## Tuning the volume per atom of YAl3O6 (R3) by strain along [0001] under uniaxial stress

Question: at which strain along [0001] under uniaxial stress does the volume per atom of YAl3O6 (R3) come to 9.678 Å³, within 0.008 Å³? I answer it with PET-OMAD-S calculations in UPET 0.3.1. I have no settings other than 0, +0.8, +1.6 and +2.4 % to work with.

I begin with 0 % and get 9.632 Å³. The value so far is too low. Since stretching a crystal usually gives it more volume, I moved to +0.8 %, which gave 9.682 Å³. This is close enough to 9.678 Å³. The search ends after two runs. Between the runs, the exact target of 9.678 Å³ would lie at about +0.736 %.